Tuning the in-plane stress of Ba2NbFeO6 (P4/mmm) by changing the biaxial strain in the (001) plane

Our goal was an in-plane stress of -9.546 GPa, within 0.800 GPa, for Ba2NbFeO6 (P4/mmm). The question was which biaxial strain in the (001) plane gave this, and we found out by calculation with PBE in SIESTA. We restricted ourselves to -3, -1.5, +1.5 and +3 %, because no calculations could be carried out at any other setting.

Our first run was at +1.5 %. It gave 3.870 GPa.

At this point the value was too high. We knew that more stretching needs more tensile stress, so we chose -1.5 % as the next setting, on the side that this pointed to. It gave -4.691 GPa.

A linear estimate from the last two runs put the target near -3.2 %. We used -3 %, the closest setting we could take, and obtained -9.552 GPa.

This met the target of -9.546 GPa within the tolerance, so we stopped.